# Minimum direct gap of SiO2 (C222_1) as a function of biaxial strain in the (100) plane

Which biaxial strain in the (100) plane gives SiO2 (C222_1) a minimum direct gap of 5.380 eV, within 0.010 eV? This is found by calculation, with PBE in Quantum ESPRESSO. The choice is restricted to 0, +1, +2 and +3 %.

At 0 %, the first calculation gives 5.576 eV.

Since the first run sat at the edge of the available settings and its value was too high, the remaining settings all lie on one side. Of these, +2 % is tried next and gives 5.444 eV.

The last two runs, joined by a straight line, point to about +3.0 %. The run is made at +3 %, the nearest setting, and gives 5.374 eV.

This lies close enough to the target of 5.380 eV, and the search stops after three runs.